Worked problem: a target ionisation energy among films with (10-10) faces that contain nitrogen

Question: which of the 13 films with (10-10) faces that contain nitrogen reaches an ionisation energy of 3.652 eV, within 0.100 eV? It is answered by calculating one candidate at a time with r2SCAN in the unnamed plane-wave code.

From earlier calculations, the candidates have the band gaps shown in the table.

```
candidate          crystal structure                    film  band gap (eV)
H4NF(10-10)                   P6_3mc                  11.3 Å          6.395
GaIn5N6(10-10)                  P31m                  10.4 Å          0.634
ScGaN2(10-10)                   R-3m                   5.4 Å          1.188
Mg3N2(10-10)                P6_3/mmc                   6.0 Å          0.741
CdCN2(10-10)                    R-3m                   6.1 Å          0.827
InN(10-10)                  wurtzite                   6.2 Å          0.779
Al5GaN6(10-10)                     –  9 Å, Al at the surface          3.350
Sc2InN3(10-10)                 P-3m1                  11.2 Å          0.464
BN(10-10)                   wurtzite                   4.4 Å          5.027
AlN(10-10)                  wurtzite                   8.1 Å          3.075
Al3GaIn2N6(10-10)                  –  9 Å, In at the surface          1.458
In6PN5(10-10)                   P31m                   5.5 Å          0.902
AcN(10-10)                  wurtzite                   3.7 Å          0.410
```

Earlier results for films with (10-10) faces that contain nitrogen show that those with a larger band gap mostly have a higher ionisation energy. This guides the choice of the next candidate.

The search begins with In6PN5(10-10), which gives 5.186 eV. Too high. Next is Sc2InN3(10-10), chosen for its smaller band gap of 0.464 eV, and it gives 3.732 eV. Since this result meets the target within the tolerance, this crystal is the answer.